Which of 9 crystals that contain niobium has a formation energy of −1.013 eV/atom, within 0.020 eV/atom? We calculate the formation energy one candidate at a time with PBE+D3(BJ) in GPAW. Earlier calculations give the mean nearest-neighbour distance of each candidate, listed below.

| candidate | structure | mean nearest-neighbour distance (Å) |
|---|---|---|
| HfNb3S8 | P-3m1 | 2.477 |
| NbSbP2Cl2 | P-6m2 | 2.656 |
| NbPt2Se6 | C2/m | 2.544 |
| HfNbPtSe6 | P3m1 | 2.595 |
| TaNb3Se4S4 | P3m1 | 2.517 |
| NbWTeS3 | Pmm2 | 2.476 |
| NbSnS4 | P2/m | 2.492 |
| TaNbW2SeS7 | Pm | 2.443 |
| ScNbP2Br2 | Pm | 2.510 |

We are guided by a trend from earlier results for crystals that contain niobium: a larger mean nearest-neighbour distance mostly comes with a higher formation energy. Our first calculation, for NbSbP2Cl2, yields −0.109 eV/atom. The result is above the target. Next is HfNb3S8, with a smaller mean nearest-neighbour distance of 2.477 Å, giving −1.265 eV/atom. By a linear estimate the target lies at a mean nearest-neighbour distance of about 2.516 Å. TaNb3Se4S4 (2.517 Å) is the nearest candidate left and gives −1.009 eV/atom. This is the crystal we were after, which completes the search.